The question is which biaxial strain in the (110) plane brings the band gap of Na2S (antifluorite) to 2.501 eV within 0.010 eV. It is answered by runs with PBEsol in VASP 6.6.1. The available settings are limited to -3, -1.5, 0, +1.5 and +3 %.

The search starts at +1.5 %. The result is 2.326 eV. The value is too low. A single run gives no direction, so the next try is at 0 %. The result is 2.436 eV. A straight line through the last two runs reaches the target near -0.9 %. The nearest available setting is -1.5 %, which gives 2.469 eV. By a straight line through the last two results, the target lies at about -3.0 %. The nearest setting available is -3 %. There the result is 2.495 eV. This lies within the tolerance. The search ends after four runs.